**Using the strain along [010] under uniaxial stress to reach a given mean nearest-neighbour distance for YSc2Al2InN6 (C2)**

At what strain along [010] under uniaxial stress does the mean nearest-neighbour distance of YSc2Al2InN6 (C2) reach 2.1159 Å, to within 0.0008 Å? We answer this with calculations using PET-OMAD-S in UPET 0.3.1. Calculations can only be run at the following settings: -1.6, -0.8, 0, +0.8 and +1.6 %.

The first run, at 0 %, gives 2.1203 Å. At this stage the value is too high. We know that stretching a crystal usually moves its atoms apart, so we move to -0.8 % and obtain 2.1157 Å. As this falls within the tolerance, we stop the search, having made two runs in total.